This entry searches 15 crystals that contain tungsten for a formation energy of -0.521 eV/atom, within 0.080 eV/atom. Each candidate is calculated in turn with PBE in VASP. The mean nearest-neighbour distances of the candidates come from earlier calculations. They are as follows.

```
candidate	structure	mean nearest-neighbour distance (Å)
CoWP	Pnma	2.251
HfWC2	Fd-3m	2.229
Ta5WN6	C2/m	2.227
W3MoO12	R-3	1.913
CrWP4	Cm	2.256
Ta2WSi4Ge	Pmm2	2.635
NbW2Mo2	Fmmm	2.741
Al3In3WO12	R3	1.932
Hf3Ta2WN6	P-6	2.138
IrWO4	Cmmm	1.987
Co4WMo3	P-6m2	2.619
W2MoO9	Cmmm	1.915
TaNb4W2Mo3	Amm2	2.754
Al3W2	Fmmm	2.694
HfTaW	Imma	2.864
```

Earlier results for crystals that contain tungsten show that a larger mean nearest-neighbour distance mostly goes with a higher formation energy. This guides the choice of candidates.

The search starts with Al3W2. The result is 0.043 eV/atom. The result is above the target. The next candidate should have a smaller mean nearest-neighbour distance. Co4WMo3, at 2.619 Å, gives 0.207 eV/atom. Co4WMo3 did not behave as the rule of thumb expects. Its result went further from the target. So the mean nearest-neighbour distance alone does not decide. Since the value is too high, the next crystal should have a smaller mean nearest-neighbour distance. The choice is CrWP4, at 2.256 Å, and it yields -0.391 eV/atom. Linear estimate from the last two results: mean nearest-neighbour distance of about 2.177 Å. Nearest remaining candidate: Hf3Ta2WN6, at 2.138 Å. Result: -1.201 eV/atom. A straight line through the last two results puts the target at a mean nearest-neighbour distance of about 2.237 Å. Of the candidates left, HfWC2 comes nearest, with 2.229 Å. It gives -0.495 eV/atom. The crystal meets the target. No further candidates are needed.